### Formation energy screening across crystals that contain lanthanum

Target: a formation energy of -0.9880 eV/atom, within 0.1000 eV/atom, among 12 crystals that contain lanthanum. Each candidate is calculated separately with PBEsol in SIESTA.

Table: volume per atom of the candidates, from earlier calculations.

| candidate | volume per atom (Å³) |
|---|---|
| LaBiO4 (C2/c) | 14.88 |
| La2Mg3Cd5 (Amm2) | 25.03 |
| LaMnZn2 (P4/mmm) | 18.09 |
| LaScAu2O4 (C2/m) | 16.25 |
| LaRu2P2 (I4/mmm) | 17.11 |
| SrLaInO4 (I4mm) | 15.29 |
| La2YScO6 (P-3m1) | 15.93 |
| La2Br3F3 (P-6) | 21.41 |
| La4B2N3O2 (Cm) | 14.48 |
| LaZn2Si2 (Imm2) | 18.19 |
| LaScAl2O6 (Fm-3m) | 10.18 |
| NaLi2LaP2 (P-3m1) | 18.85 |

For crystals that contain lanthanum, earlier results indicate that the formation energy is mostly higher when the volume per atom is larger. This is used to select candidates.

LaMnZn2 is taken first. Result: 0.0277 eV/atom.

Too high. Moving to a smaller volume per atom, LaBiO4 (14.88 Å³) is calculated next and gives -2.0181 eV/atom.

Linear estimate from the last two points: target at a volume per atom of about 16.50 Å³. Closest remaining candidate: LaScAu2O4, at 16.25 Å³. Result: -2.2555 eV/atom.

The rule fails for LaScAu2O4, whose result is further from the target. The volume per atom is not all that counts. Since the result falls short of the target, the search turns to LaRu2P2, whose volume per atom is larger, at 17.11 Å³. Its result is -1.0626 eV/atom.

This crystal satisfies the tolerance for the target value -0.9880 eV/atom, which ends the search after four runs.